This search seeks the pressure for which H2C3S2 (P2_1/c) has a band gap of 1.31 eV, with a tolerance of 0.05 eV. Each run is an r2SCAN+D4 calculation performed in VASP. Structural relaxation was carried out beforehand with a different method, r2SCAN+D3(BJ). Calculations are available only at the following settings: 0, 2, 4, 6 and 8 GPa.

The search begins at 0 GPa, where the result is 1.44 eV.
The first run lay at the limit of the available settings, and its value is too high. Of the settings left, 2 GPa is taken next. The result is 1.20 eV.
The adjacent settings 0 GPa and 2 GPa enclose the target of 1.31 eV between their results, and no further setting lies between them. Neither result is within the tolerance. The closest result is that of 2 GPa, 1.20 eV, and a straight line between the two reaches the target near 1.1 GPa.